The task is to find the pressure that brings the lattice parameter c of Li2Co3NiO8 (R3m) to 14.15 Å within 0.01 Å. I use MACE-MPA-0 in MACE 0.3.16 for each run. Runs are only possible at 0, 1.5, 3, 4.5 and 6 GPa.

A first run at 6 GPa yields 14.04 Å. So far the value is too low. From physics, pressure usually shortens the lattice parameters. I therefore continue with 4.5 GPa, and the result is 14.09 Å. From the last two points, a straight line gives roughly 2.7 GPa. The closest setting I can use is 3 GPa, and it gives 14.15 Å. With this I have met the target of 14.15 Å after three runs.